Among 9 crystals that contain nickel, one with a longitudinal speed of sound of 3.215 km/s, within 0.100 km/s, was sought. Each candidate was calculated in turn with SevenNet-0+D3(BJ) in SevenNet. For each candidate, the volume per atom from earlier calculations is given here.

\begin{tabular}{lr}
\hline
candidate & volume per atom (Å³) \\
\hline
RbKNiO2 (Cmcm) & 21.11 \\
RbK3Ni2O4 (Amm2) & 20.47 \\
Rb3KNi2O4 (Amm2) & 21.79 \\
TiNiSn (half-Heusler) & 16.88 \\
K2NiO2 (I4/mmm) & 19.72 \\
Sr2NiSeO6 (I4/m) & 11.75 \\
TiNiSi (half-Heusler) & 13.97 \\
Rb2NiO2 (I4/mmm) & 22.48 \\
TiNiGe (half-Heusler) & 14.76 \\
\hline
\end{tabular}

Among crystals that contain nickel, a larger volume per atom mostly went with a lower longitudinal speed of sound in earlier results, and the search made use of this.

First, RbK3Ni2O4 was calculated, giving 3.920 km/s. Being too high, this pointed to a crystal with a larger volume per atom. The choice was Rb2NiO2, with 22.48 Å³, and it gave 3.238 km/s. The search ended here, since this crystal was the one being looked for.